The task is to find, among 11 crystals of four elements, one with a band gap of 0.38 eV ± 0.08 eV. The candidates are calculated one after another with PBE+D3 in PySCF. Structural relaxation preceded the calculations and was done with PBEsol.

For all candidates the mean atomic mass is known in advance:

```
candidate	structure	mean atomic mass (u)
AlGa2BAs4	Pm	59.6
K4IBr2Cl	I4/mmm	59.8
AlCuAs2P2	C2	50.4
Al2GaIn3Sb6	P-4m2	99.9
Al2GaInN4	P-42m	36.8
Al2GaIn3As6	P-4m2	76.5
AlIn6Sb4P3	R3m	92.6
Al2Ga3InSb6	P3m1	92.4
AlTlAsP	P3m1	84.3
Al2Ga3InP6	P3m1	47.0
CsSnI2Br	P4/mmm	117.1
```

For crystals of four elements, earlier results suggest that a higher mean atomic mass usually comes with a smaller band gap, so the choice follows that trend.

We start with K4IBr2Cl, which gives 4.03 eV. Since the value exceeds the target, we turn to a crystal with a higher mean atomic mass, CsSnI2Br (117.1 u). Its result is 0.15 eV. The last value is too low. Choosing a lower mean atomic mass leads to Al2GaIn3Sb6, with a mean atomic mass of 99.9 u, which gives 0.26 eV. Linear estimate from the last two results: the target should lie at a mean atomic mass near 81.1 u. The closest remaining candidate is AlTlAsP, with 84.3 u. Its result is 0.00 eV. The rule of thumb fails for AlTlAsP, whose result moved away from the target. The mean atomic mass is a guide, not a complete description, and further candidates are needed. A candidate with a lower mean atomic mass should bring the value up. The next one is Al2GaIn3As6, whose mean atomic mass is 76.5 u, and it gives 0.42 eV. This matches the target of 0.38 eV within the tolerance. The crystal sought has been found.